Task: among 11 crystals of space group P3m1 that contain phosphorus, locate one whose minimum direct gap lies within 0.06 eV of 1.72 eV. Each candidate gets its own PBEsol+D3(BJ) calculation in GPAW. We take structures that were relaxed beforehand with PBEsol, not with the method of these calculations. We already have the mean atomic mass of each candidate, listed here:

| candidate | mean atomic mass (u) |
|---|---|
| Al3Sb2P | 59.24 |
| Al2BAs2P | 40.93 |
| In3AsP2 | 80.22 |
| Al3AsP2 | 36.30 |
| GaInP2 | 61.62 |
| Al2InP3 | 43.62 |
| Ga3AsP2 | 57.67 |
| B3Sb2P | 51.15 |
| Al2InAs2P | 58.27 |
| Al2GaAs2P | 50.75 |
| Ga2AsP | 61.34 |

The choice follows a trend from earlier results: in crystals of space group P3m1 that contain phosphorus, the mean atomic mass and minimum direct gap mostly move in opposite directions, so a higher mean atomic mass points to a smaller minimum direct gap. We begin the search at B3Sb2P, which yields 1.01 eV. Too low. We pick Al3AsP2 with a lower mean atomic mass of 36.30 u and obtain 2.40 eV. From the last two results, a straight line places the target at a mean atomic mass of about 43.56 u. Al2InP3, with 43.62 u, lies closest and yields 1.84 eV. The result lies above the target. Next is Al2GaAs2P, whose mean atomic mass is higher (50.75 u), and it yields 1.37 eV. The search stops here after four runs. The results so far and the search rule put the wanted mean atomic mass between 43.62 u and 50.75 u, but none of the untried candidates falls in that range. The closest result is 1.84 eV for Al2InP3.